**Which of the crystals that contain nitrogen has the wanted band gap**

Problem: which of 10 crystals that contain nitrogen has a band gap of 2.9 eV, within 0.1 eV? I calculate the band gap with LAK in VASP 6.6.1, one candidate at a time. Before these calculations, I relaxed the crystal structures with PBEsol.

The table lists the mean atomic mass, which I already have for all candidates.

| candidate | structure | mean atomic mass (u) |
|---|---|---|
| YSc3In2N6 | C2/m | 44.8 |
| Al3InN4 | Pm-3m | 31.5 |
| AlBN2 | P3m1 | 16.5 |
| TaNb2N3 | P-3m1 | 68.1 |
| Ti2MoCN2 | P3m1 | 38.6 |
| Nb3V2N5 | Amm2 | 45.1 |
| Y2AlIn2N5 | R-3m | 50.4 |
| Ta3Nb3V2N8 | P3m1 | 64.7 |
| Sc2InN3 | I4/mmm | 41.1 |
| AlGaSbN | Pmm2 | 58.1 |

Among crystals that contain nitrogen, a higher mean atomic mass has mostly gone with a smaller band gap in earlier results, and this guides my choice. First I calculate Nb3V2N5: 0.0 eV. Since that falls short, I pick AlBN2, with the lower mean atomic mass of 16.5 u. Its result is 5.2 eV. The straight line through the last two results crosses the target at a mean atomic mass of about 29.2 u. I therefore calculate Al3InN4 (31.5 u), which gives 2.9 eV. The result is within the tolerance, so this is the crystal I wanted.